### A screen of crystals of space group Im-3m for a chosen maximum lasting d-shell moment

We search 9 crystals of space group Im-3m for one with a maximum lasting d-shell moment of 0.43 μB to within 0.07 μB, running PBEsol+DMFT calculations in w2dynamics 1.1.5 on the bands of Quantum ESPRESSO 7.5 one candidate at a time. Before these calculations, all structures had been relaxed with r2SCAN. The calculations assume a paramagnet at 600 K.

For each candidate, the maximum instantaneous d-shell moment is known from earlier calculations and appears below.

| candidate | max. instantaneous moment of a d shell (μB) |
|---|---|
| Ti3NbAl12 | 1.7 |
| V7Pt | 1.9 |
| TiNi4Ge3 | 1.6 |
| Pd3Sn7 | 0.7 |
| AlNi4Ge3 | 0.9 |
| MnGa4Ir3 | 2.5 |
| Nb3W5 | 1.7 |
| V7Cu | 2.0 |
| Hf3VCo4 | 2.4 |

We let earlier results for crystals of space group Im-3m guide the choice. In those, the ones with a larger maximum instantaneous d-shell moment mostly have a larger maximum lasting d-shell moment. The first candidate is Pd3Sn7, with a maximum lasting d-shell moment of 0.00 μB. Since the result is below the target, we pick a crystal with a larger maximum instantaneous d-shell moment, namely AlNi4Ge3 (0.9 μB). It gives 0.03 μB. With the result below the target, the next choice is TiNi4Ge3, which has a larger maximum instantaneous d-shell moment of 1.6 μB. Its result is 0.28 μB. A linear estimate from the last two results points to a maximum instantaneous d-shell moment near 2.0 μB. Among those left, V7Cu is closest with 2.0 μB, and its result is 0.41 μB. This crystal is the one we were looking for, and the search stops here.